For LiAlO2 (R-3m), the thickness of a film with (11-20) faces is sought at which a band gap of 3.68 eV is obtained, with a tolerance of 0.01 eV. All runs were carried out with PBE+D3(BJ) in SIESTA 5.4.2. Prior to these calculations, all structures had been relaxed with PBEsol. The settings accessible to the calculations are restricted to 5.6, 8.4, 11.2 and 14 Å.

A first run at 14 Å gives 3.70 eV. A value that was too high was obtained at the extreme setting used first, so that only one side of the range was left to be searched. The calculation with 8.4 Å gave 3.62 eV. With the target between the values obtained at 8.4 Å and 14 Å, the next run is placed at 11.2 Å and gives 3.68 eV. This is within the tolerance of the target, 3.68 eV, and the search was ended after three runs.